# Locating a target elastic constant C12 among crystals of space group R3m

Among 8 crystals of space group R3m, the one with an elastic constant C12 of 35.5 GPa, within 2.0 GPa, was sought. The elastic constant C12 was calculated for one candidate at a time at the PET-MAD-S 1.6+D3(BJ) level with UPET.

Below, the mean nearest-neighbour distance known from earlier calculations is tabulated for each of the candidates.

\begin{tabular}{lr}
\hline
candidate & mean nearest-neighbour distance (Å) \\
\hline
Al3GaAs3P & 2.4130 \\
Sc4GaN5 & 2.0457 \\
LuAgPF & 2.4045 \\
ZnInAsSe & 2.4818 \\
CdHg4Te5 & 2.8248 \\
In2SbP & 2.6307 \\
ScBiTeSe2 & 2.8235 \\
Al7Sb4P3 & 2.4802 \\
\hline
\end{tabular}

Earlier results for crystals of space group R3m show that those with a larger mean nearest-neighbour distance mostly have a lower elastic constant C12. This trend was used to guide the choice of candidates. For Sc4GaN5, the first candidate, the elastic constant C12 was calculated as 107.2 GPa. Since the value exceeded the target, In2SbP, with a larger mean nearest-neighbour distance of 2.6307 Å, was calculated next, yielding 36.8 GPa. This crystal is therefore the one that was sought, and the search was ended.